### Matching a target work function within a set of films that contain palladium

Among 11 films that contain palladium, one with a work function of 4.10 eV, within 0.04 eV, was searched for by calculating candidates one by one with PBEsol in GPAW. Below, the candidates are listed together with their mean nearest-neighbour distance, taken from earlier calculations.

<table>
<tr><th>candidate</th><th>crystal structure</th><th>film</th><th>mean nearest-neighbour distance (Å)</th></tr>
<tr><td>Zn2PdPt(001)</td><td>Cmcm</td><td>6.1 Å</td><td>2.6011</td></tr>
<tr><td>PdSeS(100)</td><td>Pca2_1</td><td>5.7 Å</td><td>2.2556</td></tr>
<tr><td>Lu2InPd2(100)</td><td>P4/mbm</td><td>7.5 Å</td><td>2.7860</td></tr>
<tr><td>LaPd2Ge2(100)</td><td>I4/mmm</td><td>8.7 Å</td><td>2.5990</td></tr>
<tr><td>PdGe(010)</td><td>Pnma</td><td>5.4 Å</td><td>2.4555</td></tr>
<tr><td>LiPd2Ge(110)</td><td>Heusler</td><td>4.2 Å</td><td>2.5914</td></tr>
<tr><td>PdRh(110)</td><td>–</td><td>8 Å, Pd at the surface</td><td>2.6501</td></tr>
<tr><td>CaPd2As2(100)</td><td>I4/mmm</td><td>8.6 Å</td><td>2.5720</td></tr>
<tr><td>NiPdSi2(001)</td><td>P2_1/m</td><td>11.7 Å</td><td>2.3096</td></tr>
<tr><td>Cs2PdPt2Se4(110)</td><td>Fmmm</td><td>11.4 Å</td><td>2.6751</td></tr>
<tr><td>Sc3In3Au2Pd4(110)</td><td>–</td><td>7 Å, Pd at the surface</td><td>2.7663</td></tr>
</table>

For films that contain palladium, earlier results indicate that the work function is mostly smaller where the mean nearest-neighbour distance is larger. This served as a guide in the search.

We began with LaPd2Ge2(100), whose work function comes out as 4.02 eV.

Next, LiPd2Ge(110) was chosen for its smaller mean nearest-neighbour distance of 2.5914 Å, since the previous value was too low. It yields 4.07 eV.

Accordingly, this is the crystal being sought, found after two runs.